Among 11 crystals of space group Cmcm, we look for one whose formation energy is -1.9650 eV/atom, give or take 0.0900 eV/atom, using PBE in the unnamed code to calculate one candidate after another. The following table lists the mean nearest-neighbour distance of the candidates, known from earlier calculations.

```
candidate  mean nearest-neighbour distance (Å)
La4BiSb                                   3.35
Ni3Se2S                                   2.23
Li2AgF5                                   1.90
LiTaO3                                    1.91
TaAgO3                                    1.97
Au2SiP2                                   2.31
Fe2WB3                                    1.96
CoB                                       1.96
VPO4                                      1.62
Mo3B                                      2.33
Cu2Se                                     2.35
```

A pattern from earlier results for crystals of space group Cmcm helps here: those whose mean nearest-neighbour distance is larger mostly have a formation energy that is higher.

We begin with La4BiSb. Its formation energy comes out as -0.8281 eV/atom.

The result is too high. Aiming lower, we pick a candidate with a smaller mean nearest-neighbour distance, namely Cu2Se with 2.35 Å, and obtain -0.0357 eV/atom.

Against the rule of thumb, Cu2Se takes us further from the target. The mean nearest-neighbour distance is evidently not the only thing that counts, and the search continues. Since the result is too high, the search turns to Li2AgF5, whose mean nearest-neighbour distance is smaller at 1.90 Å. Its result is -1.9753 eV/atom.

That is close enough to the target to end the search, after three runs, with this crystal.